## Worked exercise: searching crystals of space group P-3 for a given band gap

Which of 8 crystals of space group P-3 has a band gap of 3.164 eV, within 0.070 eV? The band gap is calculated with PBE in CP2K 2026.2, one candidate at a time. Before these calculations, the structures were relaxed with a different method, PBEsol. The table below lists the candidates with their mean atomic mass, which is already known.

```
candidate	mean atomic mass (u)
Cs2Sn2Pb2O7	79.20
K2TeO3	42.30
BaSc2Si2O8	31.65
BaAl2Si2O8	28.88
Rb2Sn2Pb2O7	71.90
BaGa2Si2O8	35.46
Na2TeO3	36.93
BaIn2Si2O8	42.39
```

For crystals of space group P-3, earlier results suggest that the band gap tends to be smaller when the mean atomic mass is higher. We let this guide the search. Starting with Cs2Sn2Pb2O7, we find a band gap of 2.951 eV. Too low. We therefore choose BaIn2Si2O8, whose mean atomic mass is lower (42.39 u), and find 3.203 eV. This crystal meets the requirement, and we stop here after two runs.